Here I determine, with PBE calculations in GPAW 26.7.0, the pressure at which Mn3FeGe4 (R3) has a lattice parameter c of 8.137 Å within 0.006 Å. I could only run the calculations at 0, 2, 4 and 6 GPa.

The first run, at 6 GPa, gives 8.090 Å.
So far the result is too low, and pressure usually shortens the lattice parameters. I therefore tried 4 GPa next and got 8.118 Å.
A straight line through the last two runs reaches the target at about 2.6 GPa. The nearest available setting is 2 GPa, which gives 8.150 Å.
The closest result I obtained is 8.150 Å, for 2 GPa. It is not within the tolerance of the target. The neighbouring settings 2 GPa and 4 GPa bracket 8.137 Å, and a straight line between their results crosses it at about 2.8 GPa.